To find a crystal with a work function of 2.621 eV, within 0.100 eV, among 11 films with (110) faces that contain oxygen, we calculate the work function of the candidates one by one, with PBEsol in Quantum ESPRESSO.

The table below gives the mean nearest-neighbour distance of the candidates, as found in earlier calculations.

\begin{tabular}{lrrr}
\hline
candidate & crystal structure & film & mean nearest-neighbour distance (Å) \\
\hline
TaNb4O5(110) & – & 10 Å, Ta at the surface & 2.00 \\
IrMoO5(110) & Amm2 & 4.1 Å & 1.82 \\
PbO2(110) & rutile & 14.1 Å & 2.14 \\
NaAgO(110) & half-Heusler & 9.9 Å & 2.24 \\
TiTaO4(110) & I4\_1md & 7.1 Å & 1.90 \\
Ti3Se2O4(110) & – & 8 Å, Se at the surface & 1.99 \\
RuO2(110) & Pa-3 & 5.1 Å & 1.88 \\
LaO(110) & rock salt & 7.2 Å & 2.44 \\
Zr2CO(110) & P4/mmm & 9.2 Å & 2.23 \\
NbO(110) & – & 10 Å, Nb at the surface & 2.01 \\
Nb4SbO5(110) & – & 10 Å, Sb at the surface & 2.04 \\
\hline
\end{tabular}

In earlier results for films with (110) faces that contain oxygen, the mean nearest-neighbour distance and the work function mostly move in opposite directions: a larger mean nearest-neighbour distance tends to come with a smaller work function. This informs which candidate we take.

First we calculate Zr2CO(110) and obtain 2.776 eV.

Too high. The next candidate, NaAgO(110), has a larger mean nearest-neighbour distance of 2.24 Å and gives 3.485 eV.

NaAgO(110) did not behave as the rule of thumb predicts, since its result moved away from the target. So the mean nearest-neighbour distance is not everything, and we continue. We are above the target, so we move to a larger mean nearest-neighbour distance and take LaO(110) (2.44 Å). The result is 2.575 eV.

This is the crystal we were looking for, and the search ends here.